# MoSe2 (P6_3/mmc): choosing the biaxial strain in the (0001) plane to obtain a given minimum direct gap

At what biaxial strain in the (0001) plane does the minimum direct gap of MoSe2 (P6_3/mmc) come to 1.656 eV, within a tolerance of 0.020 eV? This is settled by calculations at the LDA level in CP2K. Calculations are, however, available only at -1.5, -0.75, 0, +0.75 and +1.5 %, so the answer must be drawn from these settings alone.

The first run, at -0.75 %, gives 1.589 eV. As the value is below the target and the direction is not yet known, a second point is taken at +0.75 %, giving 1.436 eV. On a linear estimate, the target should be met at approximately -1.41 %. The closest setting on offer is -1.5 %, and there the result is 1.670 eV. As this is within the tolerance of the target, the search is complete, having required three runs in all.